The goal was to identify which of 11 crystals of space group F-43m has a maximum lasting d-shell moment of 2.436 μB to within 0.100 μB. For this purpose, the maximum lasting d-shell moment was calculated with PBEsol+DMFT in w2dynamics 1.1.5 on the bands of Quantum ESPRESSO 7.5, one candidate after another. Prior to these calculations, the crystal structures were relaxed with PBEsol. The calculations assume a paramagnet at 600 K. For each candidate, the maximum instantaneous d-shell moment obtained in earlier calculations is given in the table below.

```
candidate  max. instantaneous moment of a d shell (μB)
TiZnGaIr                                           1.6
SrTiGaIr                                           1.7
MnFeRhSi                                           3.6
Mn2CdCo                                            3.6
TiMnRhGe                                           1.8
MgTiGaIr                                           1.6
Fe2CoGe                                            2.7
ZrTaV4                                             1.9
MnCoRhGe                                           3.8
BaTiGaIr                                           1.7
MgMn2Co                                            3.4
```

Earlier results for crystals of space group F-43m link a larger maximum instantaneous d-shell moment to a larger maximum lasting d-shell moment in most cases, and this tendency served as a guide in choosing among them.

1. The first candidate, TiMnRhGe, gives a maximum lasting d-shell moment of 0.125 μB.
2. The value falls short of the target, and we therefore selected MgMn2Co, whose maximum instantaneous d-shell moment of 3.4 μB is larger. Its calculation gives 3.195 μB.
3. This is above the target, so we turned to a crystal with a smaller maximum instantaneous d-shell moment, namely Fe2CoGe (2.7 μB), which gives 2.458 μB.

This crystal is therefore the one sought, and the search ended after three runs.